**Looking through crystals that contain tellurium for the longitudinal speed of sound we are after**

Among 13 crystals that contain tellurium, which one has a longitudinal speed of sound close to 3.16 km/s? We accept anything within 0.04 km/s. Each run is a PET-OMAD-S calculation in UPET 0.3.1.

Each candidate comes with a known mean atomic mass. The table shows these values.

```
candidate    structure  mean atomic mass (u)
In2Au2Te3S          C2                129.81
BeCd3TeSe3        P3m1                 88.84
BaAgTeF         P4/nmm                 97.95
AuSbTe2            R3m                143.48
Ca2TeSe         P4/mmm                 71.68
GeTe               R3m                100.11
Cd2TeSe             Cm                107.85
Zn2Hg2TeS3        P3m1                 94.47
Sr2TeSe         P4/mmm                 95.45
PdTe2        CdI2 type                120.54
ZnCd4Te3Se2       Imm2                105.58
Zn5CdTe3S3        P3m1                 76.52
Ba4Te3Se         Pm-3m                126.39
```

Earlier results for crystals that contain tellurium show a trend. Those with a higher mean atomic mass mostly have a lower longitudinal speed of sound. We use this to guide the choice.

The search begins with Zn2Hg2TeS3. Its longitudinal speed of sound is 3.47 km/s.

Too high. We move to Cd2TeSe, whose mean atomic mass is higher at 107.85 u. That gives 3.31 km/s.

The last two results define a straight line. That line reaches the target near a mean atomic mass of 120.39 u. So we take PdTe2, at 120.54 u, and get 3.66 km/s.

The result for PdTe2 moved away from the target. That goes against the rule of thumb. So the mean atomic mass is not all that matters. To bring the value down, we select AuSbTe2, whose mean atomic mass of 143.48 u is higher, and obtain 3.13 km/s.

That is close enough to the target. This crystal is the one, and it took four runs to find.